For Co2Ge (Pnma) we seek the strain along [100] under uniaxial stress that brings its density to 9.099 g/cm³, allowing a tolerance of 0.007 g/cm³. The calculations are run with PBE in VASP 6.6.1. Only the settings -2.25, -1.5, -0.75 and 0 % can be computed. Intermediate values are not available.

The opening run is made at 0 %, and it returns 9.078 g/cm³. Our value is too low at this stage. Since stretching a crystal usually lowers its density, the next setting to try is -0.75 %, and it gives 9.112 g/cm³. Between -0.75 % and 0 % there are no further settings, and although their results straddle 9.099 g/cm³, neither is close enough. We report -0.75 % as the closest, at 9.112 g/cm³. Drawing a straight line between the two results, the target would be met at about -0.46 %.